Screening crystals that contain indium by minimum direct gap

To find a crystal with a minimum direct gap of 1.539 eV, within 0.070 eV, among 11 crystals that contain indium, we calculate the minimum direct gap of the candidates one by one, with PBEsol in VASP.

Before choosing, we list the formation energy of each candidate, which earlier calculations have already provided.

```
candidate,structure,formation energy (eV/atom)
YInN2,P2_1/m,-0.868
Y3In2N5,R-3m,-1.080
Sc2InN3,P3m1,-1.152
LaV2InO8,I-4m2,-2.537
Y2In3N5,I4/mmm,-0.673
ScInN2,P-4m2,-0.864
LiInS2,I4_1/amd,-0.894
Al3InSb2As2,Amm2,-0.197
LaInTeS,R3m,-1.207
AlIn5P6,P-4m2,-0.256
InBO3,R-3c,-2.134
```

We are guided by earlier results for crystals that contain indium, in which those with a higher formation energy mostly show a smaller minimum direct gap.

Our first choice is Y3In2N5. The result is 0.988 eV. We are below the target, so we move to a lower formation energy and take LaInTeS (-1.207 eV/atom). The result is 1.491 eV. The value for LaInTeS, 1.491 eV, meets the target of 1.539 eV, and we needed two runs in total.